At which biaxial strain in the (0001) plane does the maximum zone-centre phonon frequency without LO shift of Ga2SeS (R3m) come to 321.3 cm⁻¹, within 1.0 cm⁻¹? We settle this by calculations with PET-OMat-S+D3(BJ) in UPET. Calculations are available only at the following settings: -1, 0, +1 and +2 %.

At 0 %, the first run gives 327.8 cm⁻¹.

This is too high, and from one run alone we cannot tell which way to go. A second run at -1 % gives 335.3 cm⁻¹.

From a linear estimate based on the last two runs, the target should be reached near +0.9 %. The closest setting we can use is +1 %, and it yields 321.2 cm⁻¹.

Since this agrees with 321.3 cm⁻¹ within the tolerance, the search is complete after three runs.